The aim here is to find the strain along [111] under uniaxial stress for which SiC (zinc blende) has a density of 3.196 g/cm³, to within 0.008 g/cm³. Calculations were carried out with UPET 0.3.1 at the PET-OMAD-S+D3(BJ) level. Runs are available at -3, -1.5, 0, +1.5 and +3 % and at no other settings.

Starting at 0 %, we obtain 3.275 g/cm³. The value obtained so far is too high. Since stretching a crystal usually lowers its density, the next run was made at +1.5 %, which gives 3.237 g/cm³. A linear estimate based on the last two points places the target near +3.1 %. We therefore ran at +3 %, the closest setting available, and obtained 3.199 g/cm³. As this falls within the tolerance, the search stops, having taken three runs in total.

The runs discussed in this section are tabulated below in order of execution.

\begin{tabular}{lr}
\hline
strain (\%) & density (g/cm³) \\
\hline
0 & 3.275 \\
1.5 & 3.237 \\
3 & 3.199 \\
\hline
\end{tabular}